The band gap of BaZr2PbO6 (P4/mmm) is to be brought to 3.248 eV, within 0.020 eV. The required strain along [110] under uniaxial stress is found by runs with LDA, done in VASP. Runs are possible only at -4.5, -3, -1.5 and 0 %.

First, 0 % is tried. It gives 3.345 eV. Too high a value was returned by the first run. That run had been made at an extreme setting. For this reason the remaining candidates all lie on one side, and -1.5 % is taken next. The result is 3.251 eV. With this, the tolerance is met after two runs. No further runs are made.